This section searches 14 crystals that contain calcium for a maximum zone-centre phonon frequency without LO shift of 315 cm⁻¹, with a tolerance of 30 cm⁻¹. The maximum zone-centre phonon frequency without LO shift of each candidate is computed in turn with the unnamed plane-wave code at the PBE level.

For each candidate, the bulk modulus is already known from earlier calculations and is shown in the table.

| candidate | structure | bulk modulus (GPa) |
|---|---|---|
| K2CaIN | P4/mmm | 20.4 |
| Ca3BAsO3 | P6_3/mmc | 63.3 |
| Ca2BrCl3 | P-6m2 | 24.2 |
| CaHg | CsCl type | 36.0 |
| Ca3Ag2 | P4/mbm | 32.3 |
| BaCaCd4Sb4 | P2/m | 37.1 |
| Ca3PbF8 | P4/mmm | 73.8 |
| CaSn2PbO6 | P4/mmm | 147.1 |
| CaTiSO2 | P3m1 | 112.4 |
| CaSiGe | R3m | 55.8 |
| Ca2ZrTiO6 | P4/mmm | 164.6 |
| Ca2TaAlO6 | P4/mmm | 175.8 |
| CaLaAl2O6 | Fm-3m | 175.4 |
| Ca4NbBiS8 | C2/m | 42.6 |

For crystals that contain calcium, earlier results indicate that the maximum zone-centre phonon frequency without LO shift is mostly higher when the bulk modulus is higher. This rule guided the next choice. Starting with Ca2BrCl3, the calculated maximum zone-centre phonon frequency without LO shift is 278 cm⁻¹. Too low a value calls for a higher bulk modulus. The next candidate, Ca3Ag2 with 32.3 GPa, gives 179 cm⁻¹. The rule of thumb fails for Ca3Ag2, whose result is further from the target. So the bulk modulus is not the only relevant quantity. Because the result is too low, CaSiGe is calculated next, as its bulk modulus of 55.8 GPa is higher. It gives 318 cm⁻¹. The search ends here, as this crystal fits the target. In total, three runs were made.